# Dependence of the volume per atom of SrC2 (I4/mmm) on strain along [110] under uniaxial stress

For SrC2 (I4/mmm), the strain along [110] under uniaxial stress is adjusted until the calculated volume per atom lies within 0.040 Å³ of 17.776 Å³. All runs use PBEsol+D4 in the unnamed plane-wave code. The set of permitted settings is restricted to -3, -1.5, 0, +1.5 and +3 %.

A first calculation at 0 % returns 18.174 Å³. The current result is too high, and stretching a crystal usually gives it more volume. The search therefore moves to -1.5 %. Result: 17.966 Å³. From the last two runs a linear estimate gives about -2.9 %, so the next run is at -3 %, the nearest setting to it. It returns 17.758 Å³. With this result the target of 17.776 Å³ is reached within the tolerance, and the search stops.